# Finding the biaxial strain in the (0001) plane that gives Al5InN6 (P3m1) the minimum direct gap we want

I searched for the biaxial strain in the (0001) plane at which the minimum direct gap of Al5InN6 (P3m1) is 1.64 eV, give or take 0.02 eV, using r2SCAN in VASP. Keep in mind that the calculations can only be done at -3, -2, -1 and 0 %.

I started at -3 %, which gave 1.51 eV. After the first result came back too low at an end of the range, the search could only go one way. -1 % was next in line and returned 1.76 eV. Going by a straight line through the last two points, about -2.0 % should hit the target. The nearest setting, -2 %, gave 1.64 eV. Since that falls inside the tolerance, no further runs were needed. In total it took three runs.